Required share of Co replaced by Cu for a target lattice parameter b in Co3Pd (Pmm2)

We need the share of Co replaced by Cu that brings the lattice parameter b of Co3Pd (Pmm2) to 4.0370 Å, within 0.0006 Å. Runs are made with LDA in the unnamed plane-wave code. The calculations cover 0, 4.17, 8.33 and 16.67 %. No other settings are available.

At 0 %, the first calculation gives 4.0335 Å.

The first run used a setting at the end of the range. Its result was too low. Only settings on one side remain. The next run uses 8.33 %. It gives 4.0372 Å.

The target was 4.0370 Å. This result is within the tolerance, so the search stops.